Using PBEsol in VASP, we determined the pressure required for the basal-plane lattice thermal conductivity at 300 K of GeO2 (rutile) to equal 41 W/(m K) within 1 W/(m K). Runs are available at 0, 3, 6 and 9 GPa and at no other settings.

At 0 GPa, the initial run gave a value of 33 W/(m K). An extreme setting was used for the first run, and its value fell short of the target. The remaining candidates therefore all lay to one side of it. Moving to 6 GPa gave 41 W/(m K). The result is within the tolerance, and no further runs were needed. In total the search took two runs.